This experiment determines, with r2SCAN+SOC in the unnamed code, the share of Cu replaced by Ag at which CuSn (NiAs type) has a lattice parameter a within 0.0100 Å of 4.1319 Å. The protocol allows calculations at 0, 33.3, 66.7, 83.3 and 100 % and at no intermediate or further settings.

An initial run at 66.7 % returns 4.3103 Å. Too high. To learn which direction lowers it, the next run is at 100 %, which gives 4.3676 Å. This moved away from the target. Going to the other side, at 33.3 %, gives 4.2327 Å. The change was in the right sense but too small. A run further along, at 0 %, yields 4.1368 Å. That lies within the tolerance, and no further runs are needed.